Which of 15 films that contain silicon comes to a work function of 4.03 eV, give or take 0.04 eV? To find out, r2SCAN calculations in the unnamed plane-wave code are run for one candidate at a time. Values of the mean nearest-neighbour distance from earlier calculations are available for all candidates and are shown below.

| candidate | crystal structure | film | mean nearest-neighbour distance (Å) |
|---|---|---|---|
| Si3Ge6SnPb2(10-10) | P31m | 6.2 Å | 2.442 |
| Ni5Pd5Pt2Si5Ge3(100) | – | 8 Å, Pt at the surface | 2.318 |
| ThCoSi3(100) | I4mm | 6.2 Å | 2.396 |
| W2MoSi4Ge2(100) | Fmm2 | 9.2 Å | 2.537 |
| TiRu2Si(110) | Heusler | 18.9 Å | 2.551 |
| Si2Ge3C(100) | Imm2 | 5.5 Å | 2.057 |
| BaSrSi4(110) | C222_1 | 6.7 Å | 2.632 |
| HfTiSi3Ge(100) | C2 | 6.4 Å | 2.580 |
| NiRuSi2(100) | Pmn2_1 | 7.5 Å | 2.299 |
| NiPtSi2(010) | Pmc2_1 | 11.5 Å | 2.312 |
| CoNi2IrSi4(010) | – | 12 Å, Ir at the surface | 2.269 |
| Ti2Ta3NbSi6(100) | – | 10 Å, Nb at the surface | 2.572 |
| AlPd4Si3(001) | – | 12 Å, Al at the surface | 2.424 |
| TaW2Si6(100) | C2/m | 11.9 Å | 2.562 |
| Ta10Si3Pb2(101) | – | 10 Å, Pb at the surface | 2.603 |

Earlier results for films that contain silicon point to a tendency for the work function to be smaller when the mean nearest-neighbour distance is larger, and the search makes use of this.

Starting with NiPtSi2(010), the calculation gives 4.69 eV. The value is too high, which points to a larger mean nearest-neighbour distance. The next choice, TaW2Si6(100) at 2.562 Å, yields 4.37 eV. As the result is too high, the search moves to a larger mean nearest-neighbour distance and takes Ta10Si3Pb2(101) (2.603 Å), which comes out at 4.02 eV. This result lies within the tolerance, and the crystal is the one sought.